We determine, with PET-OMat-S in UPET, the pressure at which Pr2MgSnO6 (P4/mmm) attains a mean nearest-neighbour distance of 2.1340 Å to within 0.0020 Å. Calculations are available only at 0, 2.5, 5 and 10 GPa.

We begin at 2.5 GPa and obtain 2.1221 Å. Because pressure usually brings the atoms closer together, a value that is too low points to 0 GPa. It gives 2.1333 Å. This satisfies the tolerance, and the search is complete after two runs.